Among 9 crystals that contain tellurium, a crystal with a minimum direct gap of 2.214 eV, within 0.030 eV, was sought. Candidates were calculated one after another with HSE12s in VASP. Prior to these calculations, r2SCAN+D3(BJ) had been used to relax the crystal structures.

The following table lists the known mean atomic mass of each candidate.

\begin{tabular}{lrr}
\hline
candidate & structure & mean atomic mass (u) \\
\hline
GaTe & C2/m & 99 \\
SiSbTe3 & R-3 & 107 \\
SiTe2 & Ibam & 94 \\
Al2TeSe & P-3m1 & 65 \\
In2TeSe & P-3m1 & 109 \\
Te2C & rutile & 89 \\
Ga2TeSe & P-3m1 & 87 \\
As3PTe6 & Pm & 102 \\
W2TeS3 & C2/m & 99 \\
\hline
\end{tabular}

Among crystals that contain tellurium, earlier results had shown that a higher mean atomic mass was mostly accompanied by a smaller minimum direct gap. I used this to choose the next candidate.

1. The search began with As3PTe6, which gave 0.316 eV.
2. The value fell short of the target, and Al2TeSe, whose mean atomic mass of 65 u was lower, was calculated next. It gave 2.210 eV.

This crystal therefore matched the target of 2.214 eV, and the search was complete after two runs.